### Screening crystals of four elements by effective hole mass

Among 10 crystals of four elements, you look for an effective hole mass of 1.30 mₑ, with a tolerance of 0.08 mₑ. The calculations run one by one in SIESTA with WC. Before these calculations, another method, PBEsol, relaxed the structures. For each candidate we already know the minimum direct gap from previous calculations, as the table shows.

| candidate | structure | minimum direct gap (eV) |
|---|---|---|
| BaSrZr2O6 | Amm2 | 3.466 |
| AlAgTeS | I2_12_12_1 | 1.157 |
| TiGe2SnO6 | P4mm | 2.467 |
| YScGaN3 | Imm2 | 1.547 |
| ZrSnPb2O6 | I4mm | 2.574 |
| MgAlInO4 | R3m | 2.746 |
| SrSn2PbO6 | I-42m | 1.831 |
| MgZn2CdO4 | P3m1 | 0.514 |
| Al4GaInP6 | C222 | 1.461 |
| LaIn2PO6 | P-3m1 | 1.900 |

Among crystals of four elements, those with a larger minimum direct gap mostly have a larger effective hole mass in earlier results, and this guides our choice.

You start with LaIn2PO6, which gives 2.72 mₑ. Too high, so you choose MgZn2CdO4, whose minimum direct gap is smaller at 0.514 eV. The calculation gives 0.53 mₑ. A straight line through the two latest results reaches the target at a minimum direct gap of about 1.001 eV. The best match left is AlAgTeS (1.157 eV), and it yields 0.48 mₑ. With AlAgTeS, the value moves the wrong way. The minimum direct gap does not tell the whole story, so you keep searching. Since the value falls short of the target, SrSn2PbO6 comes next, with a larger minimum direct gap of 1.831 eV. It gives 1.36 mₑ. The value is close enough to 1.30 mₑ, so this crystal is the answer.